We search 10 aluminium-doped crystals that contain tin for one with a change in volume per atom of -1.49 %, within 0.10 %, and calculate the change in volume per atom with PBE in CP2K for one candidate at a time. Earlier calculations provide the distance to the site's neighbours of each candidate, listed below.

<table>
<tr><th>candidate</th><th>crystal structure</th><th>defect</th><th>mean distance to neighbours (Å)</th></tr>
<tr><td>SiGe2Sn</td><td>P3m1</td><td>Al-doped, cell of 36 atoms</td><td>2.546</td></tr>
<tr><td>Si3Ge4Sn</td><td>R3m</td><td>Al-doped, cell of 32 atoms</td><td>2.466</td></tr>
<tr><td>HfSnSe2S2</td><td>C2</td><td>Al-doped, cell of 30 atoms</td><td>2.335</td></tr>
<tr><td>SnS2</td><td>Fd-3m</td><td>Al-doped, cell of 24 atoms</td><td>2.468</td></tr>
<tr><td>SnPbTeS</td><td>R3m</td><td>Al-doped, cell of 28 atoms</td><td>2.400</td></tr>
<tr><td>Ge2Sn</td><td>P3m1</td><td>Al-doped, cell of 24 atoms</td><td>2.655</td></tr>
<tr><td>SnSe2</td><td>I4_1/amd</td><td>Al-doped, cell of 24 atoms</td><td>2.619</td></tr>
<tr><td>Si3Sn5</td><td>P-43m</td><td>Al-doped, cell of 32 atoms</td><td>2.700</td></tr>
<tr><td>GeSn</td><td>zinc blende</td><td>Al-doped, cell of 32 atoms</td><td>2.535</td></tr>
<tr><td>SnPb2O4</td><td>P4_2/mbc</td><td>Al-doped, cell of 28 atoms</td><td>1.990</td></tr>
</table>

Among aluminium-doped crystals that contain tin, a larger distance to the site's neighbours mostly goes with a larger change in volume per atom, according to earlier results. The search uses this to pick candidates. We start with Al-doped Ge2Sn, which gives 0.15 %. The last value lies above the target, so the next candidate needs a smaller distance to the site's neighbours. We choose Al-doped SnS2 (2.468 Å), which gives -2.95 %. By linear estimate from the last two results, the target lies near a distance to the site's neighbours of 2.556 Å. The closest remaining candidate, Al-doped SiGe2Sn at 2.546 Å, gives 0.27 %. The linear estimate through the last two points is a distance to the site's neighbours of 2.503 Å. The nearest candidate still open is Al-doped GeSn, with 2.535 Å. The result is -1.48 %. This crystal is the one the search looks for, so it ends here.